Finding the biaxial strain in the (001) plane that gives NiPtIr2Si4 (Pm) the wanted volume per atom

For NiPtIr2Si4 (Pm), we look for the biaxial strain in the (001) plane at which the volume per atom comes to 13.595 Å³, allowing 0.020 Å³ either way. We use PBEsol in VASP for each calculation. One practical point before we go on: calculations can be done only at -3, -2, -1 and 0 %.

We start at -1 % and get 13.736 Å³. So far the value is too high. Here some physics helps: stretching a crystal usually gives it more volume. Following that, we try -3 % and get 13.443 Å³.

With a straight line through the two latest results, we expect the target near -2.0 %. The nearest setting we have is -2 %, and there we get 13.587 Å³. This falls within the tolerance, so the search is finished.